**Searching crystals of space group P3m1 for a given minimum optical phonon frequency**

Among 13 crystals of space group P3m1, we look for one with a minimum optical phonon frequency within 4.0 cm⁻¹ of 120.0 cm⁻¹. Calculations with PET-OMat-S in UPET 0.3.1 are run for one candidate at a time. Earlier calculations give the bulk modulus of each candidate, as listed in the table below.

| candidate | bulk modulus (GPa) |
|---|---|
| Zn2CdTeS2 | 50.1 |
| ZrAl2W3C2 | 178.7 |
| LaZnAuBi2 | 41.1 |
| CoNiPt2 | 214.0 |
| B3BiSbAs | 97.3 |
| Li2ZnSi3 | 66.3 |
| ZrHfMo4N6 | 288.5 |
| CoIrRuSi6 | 165.4 |
| GaTlAsP | 51.4 |
| Hg6TeSeS4 | 43.0 |
| Zn5HgTe4Se2 | 43.6 |
| FeNiPt | 194.1 |
| TiNbVN3 | 272.7 |

The choice is guided by earlier results for crystals of space group P3m1, in which a higher bulk modulus mostly comes with a higher minimum optical phonon frequency.

1. Our first choice is GaTlAsP, and its minimum optical phonon frequency is 38.7 cm⁻¹.
2. This is too low, so the next candidate should have a higher bulk modulus: TiNbVN3, with 272.7 GPa. It gives 120.2 cm⁻¹.

Its value matches the target of 120.0 cm⁻¹ within the tolerance, and the search stops after two runs.